PET-OMat-S calculations in UPET are used to identify, among 14 crystals that contain tellurium, a crystal whose density equals 8.401 g/cm³ within 0.100 g/cm³. One candidate is calculated at a time. The following table gives the mean atomic mass of each candidate, which is known in advance.

```
candidate           mean atomic mass (u)
Cd2Hg3Te4Se (Cm)                   141.6
Al2GaTe3 (C2/m)                     84.4
Rh3Te2 (Cmcm)                      112.8
SmTe (rock salt)                   139.0
Ru3Te5Se (Cm)                      113.4
Ga2In6Te7S (Amm2)                  109.6
GdLuTe2 (R-3m)                     146.9
ZnCd3Te2Se2 (Cmm2)                 102.0
Li2GeTeO6 (R3)                      31.0
MoTeO4 (Cmmm)                       47.9
MgMnTe2 (R3m)                       83.6
ZnCd2HgTe4 (I-4)                   125.1
SrGa2Te4 (Cccm)                    105.4
Mg2HgTe3 (P3m1)                    105.3
```

In previous results for crystals that contain tellurium, the mean atomic mass and the density tend to rise together, so a higher mean atomic mass is taken to indicate a higher density when candidates are selected.

A value of 6.647 g/cm³ is obtained for Cd2Hg3Te4Se, the first candidate.

As the result is too low, GdLuTe2 is calculated next, its mean atomic mass of 146.9 u being higher. It yields 8.378 g/cm³.

This result is within the tolerance, so this crystal was identified as the one sought.